This brief looks for the biaxial strain in the (001) plane at which Mg3ZnO4 (C2/m) has a maximum zone-centre phonon frequency without LO shift of 529 cm⁻¹, to within 1 cm⁻¹. The calculations use PBE and are run with VASP. For reference, the available settings are 0, +0.5, +1 and +1.5 %, and no others.

The first run, at 0 %, gives 539 cm⁻¹. A value above the target at the outermost setting leaves settings on one side only. The next, +1 %, yields 532 cm⁻¹. A linear estimate based on the two most recent runs points to about +1.43 %. Running at the nearest setting, +1.5 %, gives 529 cm⁻¹. The value is now close enough to 529 cm⁻¹, and the search ends after three runs.